### Worked example: a target effective hole mass among crystals that contain platinum

Task: search 11 crystals that contain platinum for an effective hole mass of 2.29 mₑ within 0.06 mₑ, running r2SCAN+rVV10 in the unnamed code for one candidate at a time.

Below, band gap for each candidate, taken from earlier calculations.

| candidate | structure | band gap (eV) |
|---|---|---|
| SrPtS2O | Cmcm | 0.40 |
| Pt2Sn3S10 | C2/m | 1.56 |
| PtSnS4 | P2/m | 1.22 |
| Y4NiPt3Sb4 | P-43m | 0.36 |
| PtSnS4 | C2/m | 1.02 |
| PtSn2Se3S3 | Cm | 1.17 |
| TiPtS4 | C2/m | 0.44 |
| PtO2 | CdI2 type | 1.67 |
| ZrPtSe4 | P2/m | 0.33 |
| PtSnSe2S2 | C2/m | 0.55 |
| HfPtS4 | C2/m | 0.77 |

Use the trend found earlier for crystals that contain platinum: a larger band gap mostly means a larger effective hole mass.

The first candidate is Pt2Sn3S10, with an effective hole mass of 1.45 mₑ.

To bring the value up, we choose a larger band gap. PtO2 has 1.67 eV and gives 2.29 mₑ.

This crystal meets the tolerance and ends the search.